Objective: find the strain along [110] under uniaxial stress at which the Fermi velocity of VAl3 (I4/mmm) reaches 2.062 ×10⁵ m/s within 0.006 ×10⁵ m/s. Each run is a PBE calculation in FLEUR. The crystal structures were relaxed beforehand with r2SCAN. Runs are available only at the following settings: 0, +1.5, +3 and +4.5 %.

Starting at 0 %, the result is 2.147 ×10⁵ m/s.
First run: boundary setting, value too high. Consequently only one direction is open. The next run, with +3 %, returns 2.064 ×10⁵ m/s.
This value lies within the tolerance around the target of 2.062 ×10⁵ m/s, so the search stops here.